Goal: find, among 11 crystals of space group R-3c, a crystal with a band gap of 4.41 eV, within 0.20 eV. We run PBE in VASP on one candidate at a time. From earlier calculations we already know the formation energy for every candidate. The table lists them.

```
candidate	formation energy (eV/atom)
Sr4PdO6	-2.22
LiNO3	-0.98
Ca4PdO6	-2.32
TlFeO3	-0.88
Y2O3	-3.56
LuScS3	-1.72
Mg4PdO6	-1.88
TaAl5	-0.20
Sr3LiTaO6	-2.84
Ba4PdO6	-2.12
Cs4PbCl6	-1.81
```

Here's a helpful pattern: among crystals of space group R-3c, the formation energy and the band gap tend to move in opposite directions. A higher formation energy mostly means a smaller band gap.

1. First up is Ba4PdO6: 1.25 eV.
2. Too low. Next is Sr3LiTaO6, whose formation energy is lower at -2.84 eV/atom, and it gives 3.86 eV.
3. Since the result is below the target, we pick Y2O3 with its lower formation energy of -3.56 eV/atom. That gives 4.50 eV.

So the search stops here: this crystal is the one, found after three runs.